Finding the share of Si replaced by Sn at which ZrSi3O8 (Fmm2) reaches a target formation energy

Which share of Si replaced by Sn gives ZrSi3O8 (Fmm2) a formation energy of −2.925 eV/atom, within 0.060 eV/atom? Runs with PBE in VASP are carried out until this is settled. The setup permits calculations at 0, 33.3, 66.7 and 100 %, and no other values can be chosen.

A first calculation is made at 100 %. The result is −1.749 eV/atom. An initial value above the target, obtained at the limit of the range, left settings on only one side to try. Next was 33.3 %: −2.525 eV/atom. The last step went in the right direction but not far enough, so the next run is made further on, at 0 %. It gives −2.901 eV/atom. With this value the target of −2.925 eV/atom is met within the tolerance, and the search is finished.